## Screening germanium-doped crystals for a chosen substitution energy

This part of the report searches 15 germanium-doped crystals for one with a substitution energy of -0.35 eV, within 0.08 eV, and the substitution energy of each candidate is calculated in turn with HSE06 in the unnamed code.

From earlier calculations, the distance to the site's neighbours is available for every candidate, as shown in the following table.

| candidate | crystal structure | defect | mean distance to neighbours (Å) |
|---|---|---|---|
| MgGa2SiN4 | I-42m | Ge-doped, cell of 40 atoms | 1.89 |
| Ca3SnO | Pm-3m | Ge-doped, cell of 40 atoms | 3.37 |
| Nb2GaC | P6_3/mmc | Ge-doped, cell of 32 atoms | 2.97 |
| ScPd6Sb | P4/mmm | Ge-doped, cell of 32 atoms | 2.79 |
| TaBiO4 | P-1 | Ge-doped, cell of 24 atoms | 2.43 |
| TiAlCu2 | Heusler | Ge-doped, cell of 32 atoms | 2.62 |
| TiAl | P4/mmm | Ge-doped, cell of 32 atoms | 2.82 |
| SiS2 | I-42d | Ge-doped, cell of 48 atoms | 2.23 |
| AlPt | P2_13 | Ge-doped, cell of 32 atoms | 2.61 |
| Pd5SnP | P4/mmm | Ge-doped, cell of 28 atoms | 2.80 |
| Nb3In | Pm-3n | Ge-doped, cell of 32 atoms | 2.85 |
| InBiO3 | R3c | Ge-doped, cell of 40 atoms | 2.33 |
| Cd2SnO4 | Pbam | Ge-doped, cell of 28 atoms | 1.95 |
| Cu3Sn | P6_3/mmc | Ge-doped, cell of 24 atoms | 2.68 |
| AlP | NiAs type | Ge-doped, cell of 72 atoms | 2.53 |

The choice of candidates was guided by earlier results for germanium-doped crystals, which show that those with a larger distance to the site's neighbours mostly have a lower substitution energy.

1. The first candidate is Ge-doped TiAlCu2, whose substitution energy comes out as 0.74 eV.
2. Since the result is too high, I chose a crystal with a larger distance to the site's neighbours next, namely Ge-doped Nb3In (2.85 Å), and it gives -1.38 eV.
3. From a linear estimate based on the last two results, the target lies at a distance to the site's neighbours of about 2.74 Å. I therefore chose Ge-doped ScPd6Sb, the nearest remaining candidate with 2.79 Å, which gives 0.31 eV.
4. This is too high, so the next candidate should have a larger distance to the site's neighbours: Ge-doped TiAl, with a distance to the site's neighbours of 2.82 Å, which gives -0.40 eV.

This is close enough to the target of -0.35 eV, so this crystal is the one that was sought, found after four runs.